Goal: a minimum direct gap of 1.571 eV for ScInS2 (P6_3/mmc), within 0.007 eV, set by biaxial strain in the (10-10) plane. All runs are r2SCAN+rVV10+SOC calculations in the unnamed plane-wave code. Permitted settings for the runs are -1, -0.5, 0, +0.5 and +1 %. Intermediate values are not available.

Run 1 is at 0 %: 1.556 eV.
This is too low, and one run does not show which direction raises it. A second run at +1 % gives 1.628 eV.
The runs at 0 % and +1 % bracket the target. At +0.5 %, between them, the result is 1.592 eV.
Look at 0 % and +0.5 %. No other setting lies between them. The target of 1.571 eV falls between their results. But both results miss the tolerance. So the search ends with 0 % as the closest, at 1.556 eV. Drawing a straight line between the two results gives about +0.21 %.